The formation energy we want: a search through crystals that contain aluminium

Which of 9 crystals that contain aluminium has a formation energy of -1.0411 eV/atom, to within 0.0300 eV/atom? I answer it with PBE in CP2K, one candidate after another. The mean nearest-neighbour distance of each candidate is known from earlier calculations and appears in the table below.

| candidate | structure | mean nearest-neighbour distance (Å) |
|---|---|---|
| Al2MoO6 | P4_2/mnm | 1.90 |
| Al2GaPt2 | P3m1 | 2.55 |
| AlGa7P8 | P3m1 | 2.38 |
| Al2AsP | R-3m | 2.57 |
| LaAl2 | cubic Laves | 3.06 |
| Al3Co2Ir | P-3m1 | 2.48 |
| TiAl2Pt3 | P-3m1 | 2.61 |
| SrAl2Si2 | P-3m1 | 2.66 |
| ScAl2InN4 | P-42m | 1.98 |

For crystals that contain aluminium, earlier results show the mean nearest-neighbour distance and the formation energy mostly rising together. I use this to pick the next candidate.

First comes Al3Co2Ir. Its formation energy is -0.6794 eV/atom. Since the result lies above the target, I pick AlGa7P8, whose mean nearest-neighbour distance is smaller at 2.38 Å. It gives -0.4767 eV/atom. AlGa7P8 goes the wrong way, contrary to the rule of thumb. The mean nearest-neighbour distance alone does not decide the result. Since the result lies above the target, I pick ScAl2InN4, whose mean nearest-neighbour distance is smaller at 1.98 Å. It gives -1.0417 eV/atom. That is within the tolerance, so this is the crystal the search was for.